Among 13 crystals of space group R32 that contain nitrogen, a crystal with a lattice parameter a of 4.44 Å, within 0.03 Å, is sought. Candidates are calculated one after another with rev-vdW-DF2, using VASP 6.6.1.

For all candidates, the mean atomic mass is available beforehand, as listed below.

\begin{tabular}{lr}
\hline
candidate & mean atomic mass (u) \\
\hline
AlBN2 & 16.5 \\
Ta2VN3 & 75.8 \\
B6SbN5 & 21.4 \\
B3AsN2 & 22.6 \\
InBN2 & 38.4 \\
B6PN5 & 13.8 \\
B3SbN2 & 30.4 \\
B6AsN5 & 17.5 \\
Ta2WN3 & 98.0 \\
ScBN2 & 20.9 \\
FeB2N3 & 19.9 \\
Ta2NbN3 & 82.8 \\
B3PN2 & 15.2 \\
\hline
\end{tabular}

Among crystals of space group R32 that contain nitrogen, earlier results indicate that a higher mean atomic mass mostly goes with a larger lattice parameter a. The search uses this as a guide.

The first calculation concerns FeB2N3. Its lattice parameter a comes out at 4.48 Å. Since the value exceeds the target, the next candidate should have a lower mean atomic mass. The calculation for B3PN2, whose mean atomic mass is 15.2 u, gives 4.44 Å. This crystal is therefore the one sought, and the search ends here.